The in-plane stress of MgCdHgSe3 (P3m1) depends on the biaxial strain in the (11-20) plane, and MACE-MPA-0 runs in MACE 0.3.16 are used to find where it reaches -0.5 GPa, within 0.1 GPa. Runs are available only at the following settings: -1.6, -0.8, +0.8 and +1.6 %.

Starting at +0.8 %, the run returns 0.5 GPa. The result is too high, and because more stretching needs more tensile stress, the search moves to -1.6 %. This run gives -1.0 GPa. From the last two runs, a linear estimate places the target at about -0.80 %. At -0.8 %, the nearest setting available, the result is -0.5 GPa. That lies within the tolerance, which ends the search.